## Which of the crystals of space group C2/m has the wanted formation energy?

We look for a crystal among 10 crystals of space group C2/m whose formation energy is -1.4165 eV/atom, within 0.0500 eV/atom. The formation energy is calculated with PBE, using the unnamed code, for one candidate after the other.

The table below collects the mean nearest-neighbour distance of the candidates, taken from earlier calculations.

| candidate | mean nearest-neighbour distance (Å) |
|---|---|
| Ca4NbBiS8 | 2.57 |
| Cd2Ni3Sn2 | 2.58 |
| Li7InO4 | 1.87 |
| TaNb4N5 | 2.17 |
| TiW2 | 2.71 |
| FeNiPd2O4 | 1.94 |
| HfTi2 | 2.92 |
| Sc4InN5 | 2.23 |
| Cd2Bi2O7 | 2.08 |
| Na2LiBi3S6 | 2.84 |

Among crystals of space group C2/m, earlier results suggest that the formation energy is mostly higher when the mean nearest-neighbour distance is larger. The search makes use of this trend.

The search starts with Cd2Ni3Sn2, which gives -0.0655 eV/atom. Since the result is above the target, we look for a smaller mean nearest-neighbour distance. Li7InO4, at 1.87 Å, gives -1.4069 eV/atom. The search ends here, as this crystal matches what we were looking for.